Searching crystals of three elements for a given estimated Vickers hardness

The task is to find, among 8 crystals of three elements, one whose estimated Vickers hardness is 6.6 GPa to within 0.1 GPa. Each candidate is calculated separately with SevenNet-l3i5 in SevenNet 0.13.0. The table below lists the volume per atom of every candidate, taken from earlier calculations.

\begin{tabular}{lrr}
\hline
candidate & structure & volume per atom (Å³) \\
\hline
Si3Ge3Sn2 & P3m1 & 25.088 \\
Al3SbAs2 & Cm & 26.063 \\
Al8AsP7 & P3m1 & 21.140 \\
GeSn2N4 & P2\_1/m & 15.769 \\
Al4InSb5 & Cm & 31.404 \\
Si16Ge3C & P1 & 19.809 \\
AlIn4P5 & R3m & 25.269 \\
Si3GeC2 & Cm & 13.640 \\
\hline
\end{tabular}

Among crystals of three elements, a larger volume per atom mostly goes with a lower estimated Vickers hardness, according to earlier results. We use this to choose the next candidate. For the first candidate, Al8AsP7, the calculation gives 6.0 GPa. Since the value is too low, we choose Si16Ge3C, whose volume per atom is smaller, at 19.809 Å³. Its result is 6.6 GPa. This is the crystal we were looking for, so the search ends here.